# Biaxial strain in its plane as a handle on the mean nearest-neighbour distance of TaS2 (single layer)

Which biaxial strain in its plane gives TaS2 (single layer) a mean nearest-neighbour distance of 2.4791 Å, within 0.0009 Å? Calculations with PBEsol in GPAW 26.7.0 will tell us. Our options for the calculation are 0, +0.75, +1.5 and +3 %. Any answer has to be one of these.

The first run, at 0 %, gives 2.4604 Å.

Here is the reasoning. The value is too low, and stretching a crystal usually moves its atoms apart. Following that, we pick +1.5 % and get 2.4696 Å.

Drawing a straight line through these two points, the target falls at roughly +3.05 %. We go to +3 %, the closest setting we can use, and get 2.4787 Å.

Close enough to 2.4791 Å, and the search ends after three runs.